Share of Ti replaced by Nb as a handle on the formation energy of Ti3TaAl8 (Cm)

The question is at which share of Ti replaced by Nb the formation energy of Ti3TaAl8 (Cm) reaches −0.350 eV/atom, within 0.004 eV/atom. I answered it with PET-OMAD-S calculations in UPET. We can only run at 0, 33.3, 66.7 and 100 %, which means the closest match among those is the best we can report.

First run: 0 %, giving −0.395 eV/atom.

That first value was too low, and because it came from the setting at the edge of the range, there's just one direction left to try. 66.7 % came next and gave −0.348 eV/atom.

That's within the tolerance, so the search is done.